At which share of S replaced by Te does the lattice parameter a of WS2 (R3m) reach 3.33 Å, within 0.02 Å? rVV10 calculations in the unnamed plane-wave code answer this. The set of possible settings consists of 0, 33.3, 66.7, 83.3 and 100 % and nothing in between.

The first run, at 83.3 %, gives 3.53 Å. This exceeds the target, and one point cannot tell the direction. A second run at 100 % gives 3.60 Å. A linear estimate puts the target at about 36 %. The closest available setting is 33.3 %, which yields 3.32 Å. The result meets the target 3.33 Å within the tolerance, and we stop here after three runs.